Calculations with LDA in GPAW 26.7.0 are used to identify the share of Ga replaced by Al that brings the band gap of Ga2TeSe (P-6m2) to 0.573 eV, within 0.020 eV. The set of permitted settings comprises 25, 50, 75 and 100 % and nothing beyond these.

The first run, at 100 %, gives 0.678 eV.
At the limit of the range the value obtained was higher than required. The search therefore moves inward to 50 %, for which the calculation gives 0.614 eV.
Drawing a straight line through the two most recent runs gives an estimate of about 18 %. Of the available settings, 25 % lies nearest, and the run there gives 0.508 eV.
Although the results for the adjacent settings 25 % and 50 % enclose the target of 0.573 eV, both lie outside the tolerance. Of the two, 50 % gives the closer value, 0.614 eV. On a linear interpolation the target would be reached at about 40 %.